Which of 11 crystals with the Heusler structure reaches a lattice parameter a of 5.867 Å, within 0.030 Å? To answer this, the lattice parameter a is calculated with r2SCAN in the unnamed code, one candidate after another.

Each candidate's mean atomic mass is available beforehand and is given in the following table.

| candidate | mean atomic mass (u) |
|---|---|
| MnAlRu2 | 71.0 |
| AlNi2Mo | 60.1 |
| Al2CoCu | 44.1 |
| LiPd2Sn | 84.6 |
| TiCo2Hg | 91.6 |
| Al2CoAu | 77.5 |
| TaAlCo2 | 81.4 |
| Al2NiRh | 53.9 |
| ScInCu2 | 71.7 |
| LaInCu2 | 95.2 |
| YInCu2 | 82.7 |

Previous results for crystals with the Heusler structure suggest a common trend: where the mean atomic mass is higher, the lattice parameter a is mostly larger as well, and the search draws on this.

The first crystal calculated is LiPd2Sn, which gives 6.295 Å. Since this is too high, a crystal with a lower mean atomic mass is taken next: MnAlRu2, with a mean atomic mass of 71.0 u, which gives 5.947 Å. With the value too high, the next choice is AlNi2Mo, which has a lower mean atomic mass of 60.1 u and gives 5.861 Å. This crystal is therefore the one that was sought, and the search ends here.